At what biaxial strain in the (001) plane does the maximum zone-centre phonon frequency without LO shift of Al8SbAs7 (Pm) reach 359.0 cm⁻¹, to within 0.9 cm⁻¹? In this example we answer that question with PBEsol calculations in VASP. Runs are possible at -1, 0, +1 and +2 %, and at no other settings in between or beyond these.

The first run, at 0 %, gives 369.8 cm⁻¹.

This is above the target. To see which way to move, we need a second run, so we try +1 % and get 364.1 cm⁻¹.

Using a linear estimate based on the last two runs, the target should lie at about +1.9 %. We try +2 %, the nearest available setting, which gives 359.0 cm⁻¹.

This is near enough to 359.0 cm⁻¹, so we stop after three runs.